Target: a density of 10.367 g/cm³, within 0.200 g/cm³, among 11 crystals with the Heusler structure. Candidates are run one by one with MACE-MPA-0 in MACE. Each candidate's mean atomic mass is known beforehand, as listed below.

```
candidate  mean atomic mass (u)
NbAlMo2                    77.9
Mg2MnIn                    54.6
Lu2MgGa                   111.0
FeNi2Ru                    68.6
LiCo2Ge                    49.4
MnNi2Sb                    73.5
Ca2AuN                     72.8
AlCu2Au                    87.8
Ni2AuGe                    96.7
Mn2CdHg                   105.7
FePd2Rh                    92.9
```

Among crystals with the Heusler structure, a higher mean atomic mass has mostly gone with a higher density in earlier results, and the choice follows this. First: Ni2AuGe, with a density of 11.873 g/cm³. Too high, so next is AlCu2Au, with its lower mean atomic mass (87.8 u). It comes out at 10.318 g/cm³. The match to 10.367 g/cm³ identifies this crystal as the one sought. Two runs were made in all.